### A worked example: screening crystals that contain aluminium by effective electron mass

Among 13 crystals that contain aluminium, we look for one whose effective electron mass comes to 1.362 mₑ, allowing 0.050 mₑ either way. We calculate the effective electron mass with PBEsol in ABINIT, one crystal at a time.

Before we begin, it helps to look at the band gap of each candidate. The values come from earlier calculations and are shown below.

| candidate | structure | band gap (eV) |
|---|---|---|
| AlB3P2N2 | P3m1 | 0.58 |
| AlGaInAs3 | Imm2 | 0.44 |
| ScAl3O6 | R3 | 5.16 |
| Al2InN3 | Cc | 2.04 |
| AlGaCdS4 | I-4 | 2.38 |
| Al4SbAs3 | P-43m | 0.64 |
| AlBN2 | Pmc2_1 | 3.95 |
| AlGa2P2N | I-4m2 | 0.63 |
| NbAlO4 | P2/c | 3.24 |
| Al3Ga2InN6 | P3m1 | 1.00 |
| Al4AsP3 | P-43m | 1.15 |
| Al2GaSbP2 | Cm | 0.73 |
| Al2InAsP2 | Imm2 | 1.14 |

Earlier calculations on crystals that contain aluminium show a trend that guides our choice: crystals of this kind with a larger band gap mostly have a larger effective electron mass. Our first choice is Al2InAsP2, and the calculation gives 0.329 mₑ. Too low. So the next pick has a larger band gap. NbAlO4, with 3.24 eV, gives 1.343 mₑ. Because this result is within the tolerance, this crystal is the one we were looking for.